Among 12 crystals of space group Cc, we look for one with a formation energy of -1.463 eV/atom, to within 0.040 eV/atom. Each candidate is calculated in turn with PBEsol, using GPAW 26.7.0.

For each candidate the mean nearest-neighbour distance is known from earlier calculations, and the values are as follows.

| candidate | mean nearest-neighbour distance (Å) |
|---|---|
| Na4PbO3 | 2.22 |
| Zn3CdHgTe5 | 2.66 |
| BiSbTe3 | 2.93 |
| Na4GeO3 | 2.08 |
| AlGaTeS2 | 2.34 |
| AlGa2As3 | 2.46 |
| ZrSnTe2S2 | 2.65 |
| Ga2Se3 | 2.40 |
| GaAlAs2 | 2.46 |
| AlGaTeSeS | 2.38 |
| Ga3SbAs2 | 2.49 |
| TaNbB2 | 2.13 |

In earlier results for crystals of space group Cc, the mean nearest-neighbour distance and the formation energy mostly rise together: a larger mean nearest-neighbour distance tends to come with a higher formation energy. This informs which candidate we take.

1. First we calculate Ga2Se3 and obtain -0.565 eV/atom.
2. Too high. The next candidate, Na4GeO3, has a smaller mean nearest-neighbour distance of 2.08 Å and gives -1.457 eV/atom.

That settles it: Na4GeO3, at -1.457 eV/atom, meets the target after two runs.